**Finding a crystal with a set volume per atom among crystals that contain aluminium**

Aim: among 9 crystals that contain aluminium, find one with a volume per atom of 11.86 Å³ (tolerance 0.60 Å³). Each candidate is calculated in turn with PBE, using VASP.

Each candidate's mean atomic mass, known beforehand, is listed below.

| candidate | structure | mean atomic mass (u) |
|---|---|---|
| Zr4AlCl | F-43m | 71.2 |
| Rb3AlC2 | P6/mmm | 51.2 |
| NbAl2 | I4/mcm | 49.0 |
| ScAl3N4 | P4/mmm | 22.7 |
| Ca2Al2O | P4mm | 30.0 |
| Al3C2 | P-3m1 | 21.0 |
| Al3BAs4 | C2 | 48.9 |
| AlSi5 | P6/mmm | 27.9 |
| AlN | P6_3/m | 20.5 |

Earlier results for crystals that contain aluminium show that those with a higher mean atomic mass mostly have a larger volume per atom. Used this to choose the next candidate. First candidate: Ca2Al2O, volume per atom 25.83 Å³. Going to a lower mean atomic mass because the value is too high: AlN, mean atomic mass 20.5 u, result 11.87 Å³. Match found: this is the crystal that was looked for. Search closed.